Choosing share of P replaced by As to set the lattice parameter c of AlIn5P6 (Pmm2)

The aim is to find the share of P replaced by As at which AlIn5P6 (Pmm2) has a lattice parameter c of 5.89 Å, to within 0.01 Å. I use r2SCAN in VASP 6.6.1. Runs are available at 0, 33.3, 66.7, 83.3 and 100 % and at no other settings.

I start at 83.3 % and obtain 5.98 Å. Too high so far. I probe 33.3 % to see which way the value moves, and obtain 5.89 Å. This meets the target within the tolerance, which ends the search after two runs.